Which of 12 crystals of three elements has a minimum direct gap of 1.760 eV, within 0.200 eV? We calculate the minimum direct gap one candidate at a time with SCAN in GPAW 26.7.0. The crystal structures used here had been relaxed beforehand with a different method, HSE06.

The following table collects the mean atomic mass, which is known in advance for all candidates.

```
candidate  structure  mean atomic mass (u)
MgGeP2         I-42d                  39.7
ZrSiO4         F-43m                  30.6
AuIrTe2         R-3m                 161.1
YInS2            R3m                  67.0
Sr2MgS3        P-3m1                  49.3
GaCuO2          R-3m                  41.3
CaCu2S2        P-3m1                  46.3
SrBi2O6        P-31m                  66.8
CaCu2Te2       P-3m1                  84.5
ScInS2           R3m                  56.0
HfSiO4         F-43m                  45.1
Ga2TeSe2          P1                  85.0
```

Among crystals of three elements, a higher mean atomic mass has mostly gone with a smaller minimum direct gap in earlier results, which helped direct the search.

The first candidate is CaCu2S2, whose minimum direct gap comes out as 1.508 eV. The result is below the target, so MgGeP2, with a lower mean atomic mass of 39.7 u, is calculated next and gives 1.718 eV. The search thus ends with this crystal as the one that was sought.